# Determining the share of S replaced by Te needed for a given density of Li2S (antifluorite)

Our question concerns Li2S (antifluorite): for which share of S replaced by Te is its density equal to 3.2 g/cm³, within a tolerance of 0.1 g/cm³? We answer it by calculation, using Quantum ESPRESSO with PBEsol. Only the settings 0, 25, 75 and 100 % are available for the calculations.

The first run, at 100 %, gives 3.5 g/cm³. Since the first run sat at the edge of the available settings and its value was too high, the remaining settings all lie on one side. Of these, 25 % is tried next and gives 2.3 g/cm³. If we draw a straight line through the last two runs, it meets the target at roughly 81 %. We therefore take the nearest available setting, 75 %, and obtain 3.2 g/cm³. Since this value is close enough to the target of 3.2 g/cm³, the search is complete. It took three runs.